**Searching crystals of space group F-43m that contain sulfur for a wanted density**

We search 14 crystals of space group F-43m that contain sulfur for a density of 9.0 g/cm³, within 0.2 g/cm³. Each candidate needs its own calculation. These use PBEsol in SIESTA 5.4.2. The table below lists the candidates with their known mean atomic mass.

\begin{tabular}{lr}
\hline
candidate & mean atomic mass (u) \\
\hline
SnTeS & 92.79 \\
TaTeS & 113.54 \\
CaSO4 & 22.69 \\
MgIn4HgS8 & 67.19 \\
HgSO4 & 49.44 \\
AlMo4S8 & 51.33 \\
Co4NiPdS8 & 46.95 \\
AlW4S8 & 78.37 \\
Y4MgZnS8 & 50.13 \\
Cr4AlCuS8 & 39.64 \\
CaMgCo4S8 & 39.76 \\
ReTeS & 115.29 \\
BaPbSO6 & 52.51 \\
ZnSO4 & 26.91 \\
\hline
\end{tabular}

Earlier data on crystals of space group F-43m that contain sulfur help here. In these, the density is mostly higher where the mean atomic mass is higher. This tells us which candidate to try. We begin with AlMo4S8, which gives 4.9 g/cm³. This is too low. So we pick a crystal with a higher mean atomic mass: TaTeS, with 113.54 u. It gives 8.0 g/cm³. The last result is too low. We therefore try ReTeS, whose mean atomic mass of 115.29 u is higher. This gives 9.0 g/cm³. This is the crystal we were looking for. The search stops here.